Choosing the pressure that gives AlGa3O6 (Cm) a target lattice parameter b

The aim is to find the pressure at which the lattice parameter b of AlGa3O6 (Cm) reaches 3.0350 Å within 0.0020 Å. Each run uses SevenNet-0+D3(BJ) in SevenNet 0.13.0. Only the settings 0, 2, 4 and 8 GPa are available for calculation.

The first run, at 2 GPa, gives 3.0239 Å. The last result was too low. The relevant physical fact is that pressure usually shortens the lattice parameters. Accordingly, 0 GPa was chosen next. This run gave 3.0342 Å. This is within the tolerance. The search is complete.